This entry documents a search among 11 crystals that contain indium for a shear modulus of 35 GPa (tolerance 3 GPa), evaluating candidates individually with PET-OMAD-S in UPET 0.3.1. Earlier calculations give the following values of volume per atom for the candidates.

```
candidate          volume per atom (Å³)
YAlInN3 (C2/m)                    11.95
Ga3InB2P6 (P3m1)                  17.80
GaIn3Te3Se (Cm)                   26.80
Ga3In4Sb7 (R3m)                   31.99
In4AsN3 (P-43m)                   18.25
YSc3InN5 (Cm)                     12.05
Na2LiInP2 (P-4m2)                 20.32
Ga2In5Sb7 (R3m)                   32.86
In2CdS4 (I-4)                     25.29
AlInS3 (Cm)                       20.70
GaInSbN (P3m1)                    21.43
```

Among crystals that contain indium, a larger volume per atom has mostly gone with a lower shear modulus in earlier results, and the search uses this as a guide.

1. The search starts with Ga3InB2P6, which gives 49 GPa.
2. As the result exceeds the target, the next candidate should have a larger volume per atom. AlInS3, with 20.70 Å³, yields 29 GPa.
3. A linear estimate from the last two results places the target near a volume per atom of 19.83 Å³. The closest remaining candidate is Na2LiInP2, at 20.32 Å³, which yields 25 GPa.
4. The result for Na2LiInP2 does not follow the rule of thumb and lies further from the target. The volume per atom alone is thus an incomplete guide. Since the result is below target, In4AsN3 is chosen for its smaller volume per atom of 18.25 Å³. It gives 34 GPa.

This value lies within the tolerance, which identifies the crystal sought. The search stops after four runs.